Among 9 crystals of space group Cm that contain antimony, we look for one that reaches a formation energy of -0.1611 eV/atom, within 0.0070 eV/atom, calculating each candidate with PBE in CP2K. For every candidate, we already know the mean atomic mass, listed here:

| candidate | mean atomic mass (u) |
|---|---|
| AlGaInSb2As | 88 |
| AlIn6Sb7 | 112 |
| Al3Ga2Sb2As2P | 64 |
| Al5GaSb2As4 | 62 |
| AlGa6Sb7 | 93 |
| Al2GaInSb4 | 91 |
| GeSnSb2Te3Se2 | 108 |
| Ge2Sb2Se5 | 87 |
| GeSnSb4Se8 | 94 |

Earlier results for crystals of space group Cm that contain antimony guide the search. In these crystals, the formation energy is mostly higher when the mean atomic mass is higher. The first candidate, Ge2Sb2Se5, gives -0.2081 eV/atom. A higher mean atomic mass should raise the value, so we try GeSnSb4Se8 (94 u) and find -0.1923 eV/atom. A straight line through the last two results puts the target at a mean atomic mass of about 108 u. Among the crystals left, GeSnSb2Te3Se2 comes nearest with 108 u, and it gives -0.1596 eV/atom. This crystal is therefore the one the search looks for.